The aim here is to find the biaxial strain in the (001) plane at which Al3Co2CuRu2 (P2/m) attains a density of states near the Fermi level of 0.953 states/eV per atom, to within 0.005 states/eV per atom. The density of states near the Fermi level is computed with PBE in CP2K 2026.2. It should be kept in mind that the calculations were restricted to -1.5, 0, +1.5 and +3 %.

Starting at +3 %, the result is 1.032 states/eV per atom. With the extreme setting already giving too high a value, the search can only proceed in one direction. The next run therefore uses +1.5 %, and the value it gives is 0.986 states/eV per atom. A straight line through the last two runs reaches the target at about +0.4 %. The nearest available setting is 0 %, which gives 0.952 states/eV per atom. That result is close enough to the target, so no further runs are needed. In total the search took three runs.